Target mean nearest-neighbour distance for AlBiS3 (R3c): a search over pressure

The aim of this search is to find the pressure at which the mean nearest-neighbour distance of AlBiS3 (R3c) reaches 2.459 Å, within 0.001 Å. Each setting is checked by a calculation with PBEsol in the unnamed code. The available settings are 0, 0.5, 1 and 1.5 GPa, and runs at any other setting are not possible.

A first calculation at 0.5 GPa yields 2.455 Å.

The latest result is too low. The next setting is taken from the side indicated by the fact that pressure usually brings the atoms closer together, so the search proceeds to 0 GPa, where the value is 2.458 Å. The result is within the tolerance, so the workflow accepts it and stops the search.